Using PBEsol in the unnamed code, we searched for the share of Li replaced by Zr at which LiMg7 (P-6m2) has a distance to the site's neighbours of 3.1323 Å, within 0.0010 Å. Only 0, 11.11, 16.67 and 25 % are available as settings for the runs.

A first calculation at 0 % yields 3.1397 Å. An extreme setting was tried first. It gave a value that was too high, which left settings on one side only. The second run, with 16.67 %, gave 3.1357 Å. From a straight line through the last two results, the target lies at about 30.8 %. At 25 %, the closest setting, the value is 3.1302 Å. No setting met the tolerance. The target of 3.1323 Å lies between the results for 16.67 % and 25 %, which are neighbouring settings, but neither result is close enough. The closest is 25 %, with 3.1302 Å. A straight line between the two results reaches the target at about 21.8 %.